**Matching the density of ScInN2 (P3m1) to a target value through the biaxial strain in the (0001) plane**

The aim is a density of 5.240 g/cm³ for ScInN2 (P3m1), within 0.006 g/cm³. The biaxial strain in the (0001) plane required is searched for with PET-MAD-S 1.6 in UPET. No settings other than -3, -2, -1 and 0 % were considered in the runs.

The first calculation, at 0 %, results in 5.210 g/cm³.

The result is too low, and stretching a crystal usually lowers its density. The next setting is therefore -1 %, for which 5.241 g/cm³ is obtained.

The target is thus met within the tolerance after two runs.

For exactly 5.240 g/cm³, interpolation between the runs suggests a setting of about -0.97 %.